**Elastic constant C44 among crystals of space group P3m1**

Question: which of 16 crystals of space group P3m1 has an elastic constant C44 of 177 GPa, within 7 GPa? The elastic constant C44 is calculated with PET-OMAD-S in UPET, one candidate at a time.

From earlier calculations, the volume per atom is known for every candidate. It is listed below.

| candidate | volume per atom (Å³) |
|---|---|
| AlIn5Sb4P2 | 30.35 |
| Ti2WCN2 | 9.68 |
| Al3CuPt | 15.31 |
| AlNiCu | 12.05 |
| Cd8TeSe3S4 | 27.09 |
| Si3Sn | 23.25 |
| LuAlP2 | 24.15 |
| SiGe7 | 22.36 |
| ZnSiSb2 | 27.26 |
| TaNb4CN4 | 10.78 |
| HfTa2SiC4 | 13.46 |
| TiWC | 12.28 |
| TiMoC | 12.27 |
| CaPb2BiAs | 31.42 |
| MgCd2Te3 | 33.95 |
| HfV5CN5 | 9.02 |

Earlier results for crystals of space group P3m1 show a trend. Those with a larger volume per atom mostly have a lower elastic constant C44. This guides the choice.

The first candidate is MgCd2Te3. Its elastic constant C44 comes out at 10 GPa. The value falls short. The choice moves to a smaller volume per atom: Ti2WCN2, at 9.68 Å³. It gives 178 GPa. That is close enough to 177 GPa. This crystal is the answer.